# Choosing the strain along [010] under uniaxial stress that gives WSeS (Cm) a wanted density

Here the task is to find which strain along [010] under uniaxial stress gives WSeS (Cm) a density of 8.602 g/cm³, within 0.010 g/cm³, and vdW-DF-cx calculations in SIESTA 5.4.2 do the work. Now, runs can be done at -1.5, 0, +1.5 and +3 %, but not at any other setting.

Our opening run at 0 % yields 8.525 g/cm³. The value so far is too low, and since stretching a crystal usually lowers its density, the next setting to try is -1.5 %, which gives 8.602 g/cm³. That result is within the tolerance, and the search ends.